**A wanted volume per atom and where to find it among crystals of space group I-4m2**

In this example we search 10 crystals of space group I-4m2 for a volume per atom of 12.94 Å³, allowing 0.40 Å³, and we calculate the volume per atom of one candidate at a time with AM05 in SIESTA.

To steer the search we use the mean atomic mass, which is already known for every candidate, as shown in the table below.

| candidate | mean atomic mass (u) |
|---|---|
| MgZn4O5 | 36.58 |
| ZrTiO4 | 33.85 |
| Sc2InN3 | 41.13 |
| SiGe | 50.36 |
| ZrHfS4 | 66.33 |
| Zn4CdO5 | 45.39 |
| CaCoNiBi2 | 115.13 |
| AlGa2P3 | 43.23 |
| InCuAg2 | 98.53 |
| Al2In3Sb5 | 100.72 |

Earlier results for crystals of space group I-4m2 show that those with a higher mean atomic mass mostly have a larger volume per atom, and this guides our choice among the candidates.

The first candidate is ZrHfS4, and the calculation gives a volume per atom of 22.98 Å³.

As the last result is too high, we pick ZrTiO4, whose mean atomic mass of 33.85 u is lower, and find 12.85 Å³.

Since this is within the tolerance of the target, this crystal is the one we were looking for.